Which of 13 crystals of space group P6_3mc has an effective electron mass of 0.37 mₑ, within 0.02 mₑ? Candidates are calculated one at a time with r2SCAN using VASP.

The table below lists the band gap of each candidate. These values come from earlier calculations.

\begin{tabular}{lr}
\hline
candidate & band gap (eV) \\
\hline
KSnSb & 0.5 \\
MgS & 4.2 \\
TaGaC2 & 0.7 \\
Zn3TeSe2 & 1.1 \\
K2NaSb & 0.7 \\
CaHClO & 6.1 \\
CaAlAsO & 2.5 \\
ZnHg3S4 & 0.4 \\
CuCNO & 1.7 \\
Li6ZnS4 & 3.5 \\
BiTeF & 1.5 \\
MgO & 4.3 \\
MgSe & 3.3 \\
\hline
\end{tabular}

Among crystals of space group P6_3mc, a larger band gap usually goes with a larger effective electron mass. The search uses this to pick the next candidate. First, KSnSb is calculated. It gives 0.10 mₑ. The value falls short of the target. The search moves to a larger band gap. MgSe has 3.3 eV and gives 0.22 mₑ. This is too low. So a crystal with a larger band gap is next: MgO, with 4.3 eV. It gives 0.36 mₑ. This crystal reaches 0.37 mₑ within the tolerance. The search stops here.